At which biaxial strain in the (0001) plane does the density of CrTe (NiAs type) reach 6.477 g/cm³, within 0.010 g/cm³? This is answered here by calculations with PET-OMat-S in UPET 0.3.1. Keep in mind that runs exist only for -1, 0, +1 and +2 %, so the answer must be one of these settings.

A first calculation at 0 % yields 6.403 g/cm³. Because stretching a crystal usually lowers its density, a result that is too low tells us which side to search on. The next run uses -1 % and gives 6.477 g/cm³. This is close enough to 6.477 g/cm³ to stop, after two runs in total.